### ZrSiGe2O8 (Cmmm): setting the minimum direct gap by biaxial strain in the (001) plane

Our goal here: a minimum direct gap of 4.09 eV for ZrSiGe2O8 (Cmmm), within 0.01 eV, by choosing the right biaxial strain in the (001) plane. All runs are done with HSE06@PBE in GPAW 26.7.0. The crystal structures had been relaxed with PBEsol before these calculations. Runs can only be done at the following settings: -1.6, -0.8, 0, +0.8 and +1.6 %.

We start at 0 % and get 4.04 eV. That is too low. One run does not tell us which way to go, so we make a second run at -1.6 %, which gives 4.13 eV.

From the last two runs, a linear estimate puts the target at roughly -0.89 %. We run at -0.8 %, as close as we can get, and obtain 4.09 eV. The result lies within the tolerance, which completes the search.